Finding a crystal with a chosen mean nearest-neighbour distance among crystals that contain antimony

Which of 10 crystals that contain antimony has a mean nearest-neighbour distance of 2.400 Å, within 0.020 Å? The mean nearest-neighbour distance is calculated for one candidate at a time with MACE-MPA-0 in MACE.

Below, each candidate is listed with its mean atomic mass, which is known beforehand.

```
candidate     structure  mean atomic mass (u)
Nb2SbC         P6_3/mmc                    80
AlGa3Sb4           P3m1                    90
Al4Ga2SbAs4P       C222                    58
Al2InSb3          I-4m2                    89
K4Sb2O5            Amm2                    44
Li2NbSbO6            R3                    32
AlInSbN           P-4m2                    69
AlGaIn2Sb4           Pm                   102
ZrCdSb2            P3m1                   112
Al6Sb5As          P-62m                    70
```

Earlier results for crystals that contain antimony show that those with a higher mean atomic mass mostly have a larger mean nearest-neighbour distance. This guides the choice of the next candidate.

For the first candidate, Li2NbSbO6, the result is 1.991 Å.

The result is below the target. The next candidate, AlInSbN, has a higher mean atomic mass of 69 u and gives 2.235 Å.

Joining the last two results with a straight line points to a mean atomic mass of roughly 94 u. Of those left, AlGa3Sb4, at 90 u, is nearest. It gives 2.682 Å.

A linear estimate places the target at a mean atomic mass of about 77 u. The nearest candidate still available is Nb2SbC, with 80 u, and its result is 2.409 Å.

This is the crystal the search was looking for, found after four runs.